The biaxial strain in its plane at which MoO3 (single layer) reaches a given film height

For MoO3 (single layer), the film height should be 6.182 Å, within 0.008 Å. Which biaxial strain in its plane gives this? PET-OMAD-S calculations in UPET are used to find out. The choice of setting is limited to 0, +0.75, +1.5 and +2.25 %.

First run: 0 %. Result: 6.291 Å. The first run sat at an end of the range. Its value was too high. So only the settings on one side are left. We try +1.5 % next and get 6.186 Å. This meets the target 6.182 Å. No further runs are needed.